A search was made among 8 crystals that contain gallium for a shear modulus of 25 GPa, within 2 GPa, with each candidate calculated in turn using PBE in VASP 6.6.1. The following table records the formation energy of the candidates, taken from calculations made earlier.

| candidate | structure | formation energy (eV/atom) |
|---|---|---|
| GaInSb2 | P3m1 | -0.108 |
| Sc2AlGaN4 | R3m | -1.200 |
| GaInAsP | Pmm2 | -0.282 |
| Al2Ga3AsP4 | Imm2 | -0.484 |
| LiGa2Ru | Heusler | -0.333 |
| GaIn4As3P2 | Imm2 | -0.246 |
| AlGaIn2As4 | P-4m2 | -0.309 |
| AlGaO3 | C2/m | -2.408 |

For crystals that contain gallium, previous results indicated that the formation energy and the shear modulus mostly moved in opposite directions, those with a higher formation energy having a lower shear modulus. This informed the selection. Starting with LiGa2Ru, the calculation gave 43 GPa. To lower the result, a candidate with a higher formation energy was selected, namely GaInSb2 (-0.108 eV/atom). It gave 22 GPa. A straight line through the last two results put the target at a formation energy of about -0.140 eV/atom. Of the candidates left, GaIn4As3P2 came nearest, at -0.246 eV/atom, and it gave 30 GPa. The search ended without a match. The results so far, together with the rule that guided the search, placed the formation energy of the wanted crystal between -0.246 eV/atom and -0.108 eV/atom, but none of the untried candidates had a formation energy in that range. The closest result was that of GaInSb2, at 22 GPa.